To find the share of Zn replaced by Cd at which ZnO (wurtzite) has a band gap of 1.568 eV (within 0.050 eV), I did a series of mTASK runs with VASP. These calculations start from structures relaxed earlier with r2SCAN. The calculations can only be run at 0, 33.3, 66.7, 83.3 and 100 %.

The first run, at 83.3 %, gave 1.122 eV. That is below the target. To see which way the value moves, a second run was needed, and at 33.3 % it gave 1.539 eV. This meets the target of 1.568 eV. The answer is therefore 33.3 %, with 1.539 eV, found in two runs.